Goal: the share of Ge replaced by Si at which the volume per atom of Mg2Ge (antifluorite) reaches 21.291 Å³, within 0.020 Å³. Calculations use PBEsol in VASP 6.6.1. The available settings are 0, 25, 50, 75 and 100 %. No others can be run.

The search starts at 75 %, which gives 21.154 Å³. Below target. With one point the trend is unknown, so 100 % is tried next. Result: 21.079 Å³. A straight line through the last two runs reaches the target at about 29 %. The nearest available setting is 25 %. It gives 21.332 Å³. 25 % and 75 % bracket the target. So 50 % is tried next. Result: 21.240 Å³. No setting reaches the target of 21.291 Å³. The neighbouring settings 25 % and 50 % give results on either side of it. Neither result is within the tolerance. The closer one is 25 %, with 21.332 Å³. A straight line between the two results reaches the target at about 36 %.